Using PBEsol as run in GPAW, calculations are performed for WMoSi2Ge2 (C2/m) at several values of the biaxial strain in the (010) plane until its in-plane stress lies within 0.70 GPa of 3.14 GPa. For this question, the available settings are -1.5, -0.75, +0.75 and +1.5 %. Runs at any setting in between cannot be made.

The search begins at −1.5 %, where the result is −7.42 GPa. More stretching needs more tensile stress, as is known from physics. With the current value too low, this fixes the side on which the next setting lies, and +0.75 % was therefore run. Its result was 3.34 GPa. This result lies close enough to the target, so no further runs are needed. If the results are interpolated, the setting for exactly 3.14 GPa comes out at roughly +0.708 %.